A crystal with a chosen entropy at 298 K among crystals of space group I4/mmm

We looked for a crystal among 11 crystals of space group I4/mmm whose entropy at 298 K is 20 J/(K·mol of atoms), within 1 J/(K·mol of atoms), calculating one candidate at a time using PBEsol in VASP 6.6.1. Below are the candidates with their mean atomic mass, a property known in advance.

```
candidate  mean atomic mass (u)
ZrH2                         31
HfAu2                       191
MoSi2                        51
Na2HgO2                      56
LuCu2Si2                     72
LuNi2Si2                     70
Sc2AlIn5                     86
BaPd2P2                      82
CaPd2Ge2                     80
Bi2TeO2                     116
CaRh2Ge2                     78
```

Earlier results for crystals of space group I4/mmm show that those with a higher mean atomic mass mostly have a higher entropy at 298 K. This guides the choice of the next candidate.

1. A first calculation for LuNi2Si2 yields an entropy at 298 K of 28 J/(K·mol of atoms).
2. The result lies above the target. We therefore moved to a lower mean atomic mass and tried ZrH2 (31 u), which gives 11 J/(K·mol of atoms).
3. The last two results, joined by a straight line, suggest a mean atomic mass of about 52 u. The nearest candidate still available is MoSi2 at 51 u. It gives 20 J/(K·mol of atoms).

The search is finished: this is the crystal that was sought, found after three runs.